The question here is which of 12 crystals of four elements reaches an effective hole mass of 0.235 mₑ, within 0.050 mₑ. Candidates are calculated one after the other with PBE+D4, using CP2K.

The table below lists the minimum direct gap of each candidate, taken from earlier calculations.

\begin{tabular}{lr}
\hline
candidate & minimum direct gap (eV) \\
\hline
AlGa2SbAs2 (I-4m2) & 0.3 \\
KLi6BiO6 (R-3m) & 1.5 \\
Al3InSb2As2 (Amm2) & 0.4 \\
ZnCd5Se3S3 (P3m1) & 0.6 \\
Al5In2Sb5P2 (Cm) & 0.4 \\
AgPH2O2 (C2/m) & 2.7 \\
Al4As2PN (I-4) & 1.0 \\
SrZnAsF (P4/nmm) & 0.7 \\
Al4SbAs2P (Pmm2) & 0.8 \\
ZnCd3Te2Se2 (Pm) & 0.4 \\
ZnCdTeSe (Pmm2) & 0.6 \\
GaB2SbN2 (Cm) & 0.5 \\
\hline
\end{tabular}

The choice of candidates is guided by earlier results for crystals of four elements. In these, a larger minimum direct gap has mostly come with a larger effective hole mass.

SrZnAsF is calculated first, with a result of 0.348 mₑ. That is above the target. The next candidate therefore has a smaller minimum direct gap: ZnCd5Se3S3, at 0.6 eV, which gives 0.273 mₑ. With this result the search is complete. It took two runs in total.